Here is how I searched 11 crystals that contain aluminium for a band gap of 1.20 eV, to within 0.09 eV. Each candidate was calculated separately with r2SCAN in the unnamed plane-wave code. The atomic positions and cells were taken from a prior PBEsol relaxation.

These are the candidates, each with its known mean atomic mass:

| candidate | structure | mean atomic mass (u) |
|---|---|---|
| AlCuC2O6 | R-3 | 21.1 |
| Al2GaIn2P5 | R3m | 50.8 |
| Ti2AlPt | I4/mmm | 79.4 |
| AlCo2 | P-3m1 | 48.3 |
| Sc4AlGaIn4N10 | Pm | 43.8 |
| Al4CoNi3 | Im-3m | 42.9 |
| Al4Pt3 | C2/m | 99.0 |
| Al4Ga4As5P3 | Pm | 53.4 |
| Al2Ga4In6As9N3 | P3m1 | 72.4 |
| AlGaO3 | Cm | 28.9 |
| AlGaIn2As2P2 | Fmm2 | 67.3 |

I chose with one rule in mind: for crystals that contain aluminium, earlier results show the mean atomic mass and the band gap mostly move in opposite directions, so a higher mean atomic mass points to a smaller band gap. First up was Sc4AlGaIn4N10, at 2.22 eV. The result exceeded the target, and a candidate with a higher mean atomic mass was chosen, AlGaIn2As2P2 at 67.3 u. This gave 1.24 eV. So this one fits, and I did not need to look further.